## Setting the volume per atom of Lu3CuTe2S3 (P-62m) by means of the biaxial strain in the (10-10) plane

This section determines the biaxial strain in the (10-10) plane at which Lu3CuTe2S3 (P-62m) has a volume per atom of 36.373 Å³, to within 0.090 Å³, using PBE calculations in GPAW. Only a fixed set of settings could be run, namely -3, -1.5, 0, +1.5 and +3 %.

The starting point was -3 %, where the value came out as 35.448 Å³.

It is known that stretching a crystal usually gives it more volume. Because the current value was too low, this pointed to -1.5 % as the next setting, and the run there gave 35.958 Å³.

A straight line through the last two runs reaches the target at about -0.3 %. The nearest available setting is 0 %, and it gave 36.411 Å³.

This falls within the tolerance, and the search was complete.